A wanted formation energy among crystals that contain zirconium

Here 13 crystals that contain zirconium are searched for a formation energy of -3.5776 eV/atom, within 0.1000 eV/atom. PBEsol runs in VASP 6.6.1 take them one after another. For all candidates, the mean atomic mass is available beforehand:

| candidate | mean atomic mass (u) |
|---|---|
| ZrTiCo2As2 (P-4m2) | 67.8 |
| Sr2ZrMnO6 (P4/mmm) | 41.7 |
| Zr3HfCN3 (Amm2) | 63.3 |
| Zr2GeSnO8 (P2/m) | 41.8 |
| Zr2VN (P6_3/mmc) | 61.8 |
| ZrTiPb2O6 (Imm2) | 64.9 |
| ZrRu2Si2 (I4/mmm) | 69.9 |
| Zr3HfNb4N8 (P-6m2) | 58.5 |
| Sc4ZrHfO10 (Amm2) | 38.1 |
| SrZrO3 (I4/mcm) | 45.4 |
| ZrHfSi2Se8 (C222) | 79.8 |
| ZrHfTi2Si4Ge4 (C222) | 64.0 |
| Zr3Hf3SN6O2 (Cm) | 63.8 |

The choice rests on earlier results for crystals that contain zirconium. There, the formation energy is mostly higher where the mean atomic mass is higher.

1. The first candidate is ZrHfSi2Se8. Its formation energy comes out as -0.6041 eV/atom.
2. Too high. A crystal with a lower mean atomic mass comes next: SrZrO3, at 45.4 u. It gives -3.4058 eV/atom.
3. Linear estimate from the last two results: a mean atomic mass near 43.3 u. Of the remaining candidates, Zr2GeSnO8, at 41.8 u, comes nearest. Result: -2.5871 eV/atom.
4. Mean atomic mass pointed one way, but the result for Zr2GeSnO8 went the other. The rule of thumb has limits. To bring the value down, the next candidate has a lower mean atomic mass: Sc4ZrHfO10 (38.1 u). It returns -3.6335 eV/atom.

That matches -3.5776 eV/atom within the tolerance, so this is the crystal.